The task: find the biaxial strain in the (110) plane at which AlP (zinc blende) has an in-plane stress of 1.35 GPa, within 0.10 GPa. We calculate with GFN1-xTB in tblite. We restrict the search to -1, -0.5, +0.5 and +1 %, since these are the only settings at which a run is possible.

We begin at −0.5 %, which gives −0.71 GPa.

The value so far is too low. Since more stretching needs more tensile stress, we move to +1 %, which gives 1.36 GPa.

That value lies close enough to the target, 1.35 GPa, and we stop after two runs.

If we interpolate between the runs, exactly 1.35 GPa lies at about +0.993 %.